Target uniaxial stress of Cd2TeS (P3m1): scan over strain along [11-20] under uniaxial stress

The question was at which strain along [11-20] under uniaxial stress the uniaxial stress of Cd2TeS (P3m1) would come to -0.36 GPa, with a tolerance of 0.04 GPa. Calculations with PBE+D3 in CP2K 2026.2 were used to answer it. Only the settings -1, -0.5, +0.5 and +1 % were accessible to the calculations.

A first run was made at +0.5 %. It gave 0.18 GPa. Because more stretching needs more tensile stress, a value that was too high pointed towards -1 %. The run at -1 % gave -0.35 GPa. With this result inside the tolerance, the search was complete after two runs.